**Finding the biaxial strain in the (0001) plane that gives SiGe (P-3m1) a chosen mean nearest-neighbour distance**

For SiGe (P-3m1), we want the biaxial strain in the (0001) plane that gives a mean nearest-neighbour distance of 2.424 Å within 0.002 Å. Calculations with PET-OMat-S in UPET 0.3.1 settle this. Runs are possible only at the following settings: -2.4, -1.2, 0, +1.2 and +2.4 %.

At 0 %, the first result is 2.408 Å. Our value is too low. It is known that stretching a crystal usually moves its atoms apart. Following that, we try +2.4 % and obtain 2.431 Å. A straight line through the last two runs reaches the target at about +1.7 %. The nearest available setting is +1.2 %, which gives 2.419 Å. The search stops without a setting that hits 2.424 Å within the tolerance. The results for the neighbouring settings +1.2 % and +2.4 % bracket the target, and +1.2 % is the closer of the two, at 2.419 Å. A linear estimate places the target at roughly +1.7 %.